Selecting a crystal by mean nearest-neighbour distance among crystals that contain ruthenium

Question: which of the 16 crystals that contain ruthenium has a mean nearest-neighbour distance of 1.9745 Å, within 0.0100 Å? The mean nearest-neighbour distance is calculated with rSCAN in GPAW, one candidate at a time. Already available for all candidates is the mean atomic mass:

```
candidate	structure	mean atomic mass (u)
ScFe2RuO6	R3	35.4
TiNbRu2	Heusler	85.7
AlRu	CsCl type	64.0
RuSi	WC type	64.6
RuMo	R-3m	98.5
RuSi2	fluorite	52.4
NiRu	R-3m	79.9
NbMnRu2	Heusler	87.5
AlRu	WC type	64.0
NbIrRu2	Heusler	121.8
RuWMo2	Heusler	119.2
Cu2Ru	CdI2 type	76.1
Al2CuRu	P4/mmm	54.6
HfRu	CsCl type	139.8
TiRu	CsCl type	74.5
CuRu	WC type	82.3
```

Among crystals that contain ruthenium, a higher mean atomic mass has mostly gone with a larger mean nearest-neighbour distance in earlier results. The choice of candidate follows this trend. First candidate: AlRu (WC type), with a mean nearest-neighbour distance of 2.5470 Å. Too high. Next candidate, lower in mean atomic mass: ScFe2RuO6 (35.4 u), with 1.9692 Å. This meets the target of 1.9745 Å, so the search ends with this crystal.